Calculations with HSE06 in VASP were run one candidate at a time to find which of 14 films that contain lithium gives an ionisation energy of 5.19 eV within 0.10 eV. The crystal structures had been relaxed with PBEsol beforehand.

Values of band gap for all candidates, taken from previous calculations, were as follows.

| candidate | crystal structure | film | band gap (eV) |
|---|---|---|---|
| NaLi5P2(11-20) | P3m1 | 10.8 Å | 1.837 |
| Li3ICl2(100) | I4/mmm | 7.8 Å | 4.208 |
| LiAlS2(11-20) | R3m | 11.3 Å | 3.223 |
| LiBeAs(100) | P4/nmm | 14.9 Å | 1.880 |
| Li2Se(111) | antifluorite | 10.3 Å | 4.017 |
| CaLiGaAs2(11-20) | P3m1 | 8.3 Å | 1.304 |
| LiMgN(101) | – | 12 Å, Li at the surface | 2.119 |
| LiAg2Br3(100) | Cmmm | 8.4 Å | 2.362 |
| Li3Mg4AgN4(101) | – | 12 Å, Ag at the surface | 0.997 |
| LiInTe2(11-20) | P3m1 | 11.3 Å | 1.709 |
| LiAgCl2(11-20) | R3m | 8.0 Å | 4.356 |
| LiNbS2(11-20) | P6_3/mmc | 8.3 Å | 0.649 |
| Li2AgCl3(010) | Immm | 10.5 Å | 4.631 |
| LiScTe2(11-20) | R3m | 9.2 Å | 1.549 |

The candidates were ordered using a trend found in earlier results for films that contain lithium: those with a larger band gap mostly had a higher ionisation energy. LiBeAs(100) was calculated first. Its ionisation energy came out at 4.53 eV. With the result too low, the search moved to a larger band gap: LiMgN(101) (2.119 eV), which gave 3.86 eV. LiMgN(101) did not follow the rule of thumb: its result moved away from the target. The band gap alone was therefore not decisive, and further candidates were calculated. To bring the value up, a larger band gap was needed. Li2Se(111), at 4.017 eV, was calculated and returned 5.21 eV. This crystal matched the requirement, and the search ended after three runs.